At which share of Mg replaced by Zn does the lattice parameter b of MgGeTe3 (Pm) reach 4.2030 Å, within 0.0050 Å? We answer this with PET-OMAD-S calculations in UPET. You can only run the calculation at the following settings: 0, 50, 75 and 100 %.

Our first run is at 0 %. The result is 4.3039 Å. With 50 %, the next run gives 4.2056 Å. This is the only direction left, because the first run used the last setting at one end of the range and its value was too high. That meets the target of 4.2030 Å within the tolerance, and the search ends.